Which strain along [0001] under uniaxial stress gives Si5Ge (P-3m1) the wanted transverse strain

The transverse strain of Si5Ge (P-3m1) was to be brought to −0.239 %, within 0.070 %, by choosing the strain along [0001] under uniaxial stress. Each run used CHGNet 0.3.0 in the chgnet package. Runs were possible only at -2, -1, +1 and +2 %.

The first run, at −1 %, gave 0.394 %. The last value came out too high. As a crystal that is stretched in one direction usually shrinks across it, the appropriate side was clear, and +1 % produced −0.208 %. The result fell inside the tolerance, so no further runs were made. The search took two runs.